## Which of the crystals of four elements has the minimum direct gap we are after?

Using HSEsol in VASP 6.6.1, we look for a crystal with a minimum direct gap of 4.878 eV, within 0.200 eV, among 15 crystals of four elements. The candidates are calculated one by one. All calculations start from structures relaxed beforehand with PBEsol.

The table below lists the mean atomic mass of each candidate, which is already known.

| candidate | structure | mean atomic mass (u) |
|---|---|---|
| LaIn2BiO6 | P-3m1 | 67.35 |
| YScAlN3 | P3m1 | 33.81 |
| GaIn3Sb3As | Pmm2 | 106.80 |
| AlGaSbAs | P3m1 | 73.35 |
| TiSnPb2O6 | Amm2 | 67.70 |
| BaBiClO2 | Cmcm | 82.75 |
| K2BiSbF12 | Cmmm | 39.81 |
| AlGa2InO6 | P-3m1 | 37.72 |
| ZrHfSe2S2 | C2 | 81.96 |
| ZrTiPb2O6 | R3m | 64.95 |
| Sr2ZrTiO6 | Pmm2 | 41.03 |
| Zn3Hg2Se3S2 | R3m | 89.84 |
| LiCoSeO | R3m | 40.21 |
| Li6HS2Br | C2 | 18.67 |
| AlInSbAs | R3m | 84.62 |

Among crystals of four elements, earlier results show the minimum direct gap mostly falling as the mean atomic mass rises: a higher mean atomic mass usually means a smaller minimum direct gap. This guides the search. The first candidate is Zn3Hg2Se3S2, and its minimum direct gap comes out as 0.688 eV. Too low. Next is YScAlN3, whose mean atomic mass is lower, at 33.81 u. Its result is 2.520 eV. The result is below the target. We therefore pick a crystal with a lower mean atomic mass, Li6HS2Br (18.67 u), and get 4.799 eV. We are within the tolerance now, so the search stops here with this crystal after three runs.